# HfNiSn (half-Heusler): finding the share of Hf replaced by Ti that gives the wanted density

At what share of Hf replaced by Ti does the density of HfNiSn (half-Heusler) reach 8.192 g/cm³, within 0.200 g/cm³? We answer this with PBEsol calculations in ABINIT. The calculations can be done at 0, 25, 50, 75 and 100 %. No other settings are available.

The first try is at 50 %, and it gives 9.088 g/cm³.

We are above the target, but one run gives no direction. The second run, at 75 %, gives 8.250 g/cm³.

That is within the tolerance, so the search stops here.